For AgCl (rock salt), we want to find the pressure at which the volume per atom comes to 21.1 Å³, within 0.1 Å³. We answer this with calculations using PET-OMat-S in UPET. It helps to know from the start that runs are possible only at 0, 1, 2 and 4 GPa and at no setting in between.

To start, we run the calculation at 0 GPa. It gives 22.0 Å³. The value so far is too high. We know that pressure lowers the volume per atom, so the next setting should lie on the side this points to. We try 2 GPa, which gives 21.1 Å³. This is within the tolerance, so we stop. In total the search needed two runs.